Screening films with (110) faces that contain sulfur for a target electron affinity

The aim is to find, among 8 films with (110) faces that contain sulfur, a crystal whose electron affinity is 5.6 eV to within 0.1 eV. Candidates are calculated one after another using PBE in CP2K 2026.2.

Previous calculations give the following mean nearest-neighbour distances for the candidates.

| candidate | crystal structure | film | mean nearest-neighbour distance (Å) |
|---|---|---|---|
| PbS(110) | rock salt | 8.5 Å | 2.7762 |
| TiSnS4(110) | Imma | 10.2 Å | 2.4051 |
| YPbPS(110) | P4/mmm | 8.7 Å | 2.8264 |
| Hg3Te2S(110) | – | 14 Å, S at the surface | 2.7260 |
| AgGaS2(110) | I-42d | 4.1 Å | 2.2920 |
| BaS(110) | rock salt | 15.7 Å | 3.1485 |
| HfSnS4(110) | Imma | 7.8 Å | 2.4678 |
| AlCuS2(110) | I-42d | 5.7 Å | 2.2323 |

Among films with (110) faces that contain sulfur, a larger mean nearest-neighbour distance has in earlier results mostly gone together with a smaller electron affinity. The search makes use of this tendency.

The first candidate is Hg3Te2S(110), with an electron affinity of 5.2 eV. Being too low, the last result points to a smaller mean nearest-neighbour distance. TiSnS4(110), with 2.4051 Å, is calculated next and gives 5.6 eV. This is the crystal that was sought, and the search ends here.